Among 10 point defects in crystals that contain selenium, a crystal with a change in volume per atom of 7.104 % (tolerance 0.100 %) is sought. Candidates are calculated one after the other with HISS using the unnamed code.

The table below lists the candidates together with their distance to the site's neighbours, as obtained in earlier calculations.

| candidate | crystal structure | defect | mean distance to neighbours (Å) |
|---|---|---|---|
| SrAgBiSe3 | P2_1/m | Sn-doped, cell of 24 atoms | 2.8827 |
| Cu3AsSe4 | I-42m | Bi-doped, cell of 32 atoms | 2.5939 |
| Ti5Se4 | I4/m | Te-doped, cell of 27 atoms | 2.7404 |
| CuAgHgSiSe4 | I-4 | Bi-doped, cell of 32 atoms | 2.8322 |
| InAgSe2 | I-42d | As-doped, cell of 40 atoms | 2.6181 |
| Cd5HgSe5S | R3 | Mg-doped, cell of 24 atoms | 2.5587 |
| GaCuSe2 | I-42d | W-doped, cell of 32 atoms | 2.4456 |
| PbSe2 | I4/mcm | S-doped, cell of 24 atoms | 2.2143 |
| Zn3Hg2Se5 | R3m | Cd-doped, cell of 30 atoms | 2.6387 |
| Bi2SeO2 | I4/mmm | C-doped, cell of 25 atoms | 3.6215 |

For point defects in crystals that contain selenium, a larger change in volume per atom has mostly been found together with a larger distance to the site's neighbours in earlier results, and candidates are chosen on this basis.

Starting with As-doped InAgSe2, the result is -0.004 %.

Too low a value calls for a larger distance to the site's neighbours, and C-doped Bi2SeO2, with 3.6215 Å, is calculated next, yielding 7.134 %.

The target, 7.104 %, is met by this crystal, which is therefore the one sought.